Finding the biaxial strain in the (0001) plane that gives ZnS (P6_3mc) the wanted mean nearest-neighbour distance

The question addressed here is at which biaxial strain in the (0001) plane the mean nearest-neighbour distance of ZnS (P6_3mc) reaches 2.30 Å, within 0.01 Å, and calculations with GPAW 26.7.0 at the PBE level are used to answer it. Because runs can be performed only at -4.5, -3, -1.5 and 0 %, the discussion that follows is confined to these settings.

The first run, at 0 %, gives 2.36 Å.
The result so far was too high, and since stretching a crystal usually moves its atoms apart, the next run used -1.5 %, which gave 2.34 Å.
The last two results, joined by a straight line, point to a setting of about -4.5 %. The nearest one, -4.5 %, gives 2.30 Å.
As this result falls within the tolerance around the target of 2.30 Å, the search stopped at this point.